Calculations with LDA in the unnamed plane-wave code are used to find, among 9 crystals that contain magnesium, a crystal whose density equals 4.35 g/cm³ to within 0.10 g/cm³. Only one candidate is calculated at a time. Known values of the mean atomic mass are collected for every candidate in the table below.

```
candidate      structure  mean atomic mass (u)
MgNiS2             Fd-3m                  36.8
MgCdHgTe3           Imm2                 120.0
SrMg2           P6_3/mmc                  45.4
MgCdS2             I-42d                  50.2
Mg2ZnCd2HgTe6         C2                 108.8
MgGeAs2            I-42d                  61.7
Mg3Hg5Te6Se2         R3m                 125.0
Na2MgHg         P6_3/mmc                  67.7
MgSe           rock salt                  51.6
```

For crystals that contain magnesium, a higher mean atomic mass has been found in earlier results to go mostly with a higher density, and the selection was guided accordingly.

A first calculation is performed for Mg2ZnCd2HgTe6 and yields a density of 5.70 g/cm³.

Since the value is too high, the search moves to a lower mean atomic mass. For Na2MgHg, with 67.7 u, 4.57 g/cm³ is obtained.

The straight line through the latest two results reaches the target near a mean atomic mass of 59.7 u. MgGeAs2, whose mean atomic mass of 61.7 u is the closest of the remaining candidates, is calculated next and gives 4.29 g/cm³.

This is within the tolerance of the target, 4.35 g/cm³, and this crystal is therefore identified as the one sought. The search ended after three runs.